Among 8 crystals with the fluorite structure, we look for a band gap of 3.2 eV, within 0.2 eV, and run revPBE in FLEUR on one candidate at a time. The crystal structures stem from an earlier PBE relaxation. The following table lists the mean atomic mass, known beforehand for every candidate.

| candidate | mean atomic mass (u) |
|---|---|
| HfO2 | 70.2 |
| CdF2 | 50.1 |
| ZrO2 | 41.1 |
| NiPt2 | 149.6 |
| TiO2 | 26.6 |
| IrO2 | 74.7 |
| SnO2 | 50.2 |
| MgF2 | 20.8 |

Earlier work on crystals with the fluorite structure shows the band gap mostly falling as the mean atomic mass rises, so candidates with a higher mean atomic mass are expected to have a smaller band gap. SnO2 comes first and gives 0.0 eV. The value falls short, so we move to MgF2, with a lower mean atomic mass of 20.8 u. It returns 6.4 eV. From a linear estimate, the target lies at a mean atomic mass of about 35.5 u. Among the candidates left, ZrO2 is closest with 41.1 u, giving 3.3 eV. This crystal meets 3.2 eV, and the search concludes.